Calculations with HSE06 in VASP determine at which biaxial strain in the (001) plane the band gap of LaTiAlPbO6 (P4_2/mmc) reaches 3.24 eV within 0.01 eV. The calculations use structures previously relaxed with r2SCAN. Runs exist for -3, -2, -1 and 0 % and for no other setting.

The first run, at 0 %, gives 3.42 eV. The first run, at the limit of the available settings, gave too high a value. Only the settings on one side are left, and -2 % is tried next: 3.30 eV.

A straight line through the last two runs reaches the target at about -3.0 %. The nearest available setting, -3 %, gives 3.24 eV. The target of 3.24 eV is thus met within tolerance, after three runs.